For SrS (rock salt), the goal is a minimum direct gap of 2.94 eV, with a tolerance of 0.02 eV. The setting to vary is the pressure, and each run is a revPBE calculation in Elk. All geometries had first been relaxed with PBEsol, a different method from the one used here. The available runs cover 0, 2, 4, 6 and 8 GPa and nothing in between.

The first run, at 8 GPa, gives 2.68 eV. The search began at one boundary of the settings, where the value proved too low. Moving to the only side left, it tries 4 GPa and finds 2.83 eV.

A linear estimate from the last two results points to about 1.1 GPa. We run the nearest available setting, 2 GPa, and get 2.91 eV. Since the last step helped but fell short, the next run is at 0 GPa, further in the same direction. It returns 2.99 eV. The search ends without a match. The target, 2.94 eV, falls between the results for 0 GPa and 2 GPa, two adjacent settings, yet both miss it by more than the tolerance. The nearest result is 2.91 eV, from 2 GPa. Drawing a straight line between the two results puts the target at roughly 1.3 GPa.